Finding the pressure that gives Al3GaTe4 (I422) a chosen volume per atom

The task: find the pressure at which Al3GaTe4 (I422) has a volume per atom of 23.0 Å³, within 0.2 Å³. We calculate with PBEsol in GPAW. Runs are available at 0, 1.5, 3 and 6 GPa and at no other setting, so the answer must be one of these.

Our first setting is 0 GPa. It gives 26.2 Å³.

The last value is too high, and pressure lowers the volume per atom. So we step to 3 GPa, where the calculation returns 24.2 Å³.

A straight line through the last two runs reaches the target at about 4.8 GPa. The nearest available setting is 6 GPa, which gives 22.9 Å³.

This result meets the target within the tolerance, and the search ends.